Which biaxial strain in the (100) plane gives Ni5Ge3 (C2/c) a density of 8.596 g/cm³, within 0.020 g/cm³, is determined here by calculations with PBE in SIESTA 5.4.2. Runs could be performed at -3, -2, -1 and 0 % and at no other settings.

A first calculation at 0 % gives 8.376 g/cm³. The value so far was too low. Since stretching a crystal usually lowers its density, the next run moved to -2 %, which gave 8.543 g/cm³. A straight line through the last two runs reaches the target at about -2.6 %. The nearest available setting is -3 %, which gives 8.625 g/cm³. In the end, none of the available settings is suitable. The target of 8.596 g/cm³ sits between the results of -3 % and -2 %, neither of which is close enough. The best available is -3 %, at 8.625 g/cm³, while linear interpolation points to about -2.6 %.

Listed below, in order of execution, are all the runs discussed so far.

| strain (%) | density (g/cm³) |
|---|---|
| 0 | 8.376 |
| -2 | 8.543 |
| -3 | 8.625 |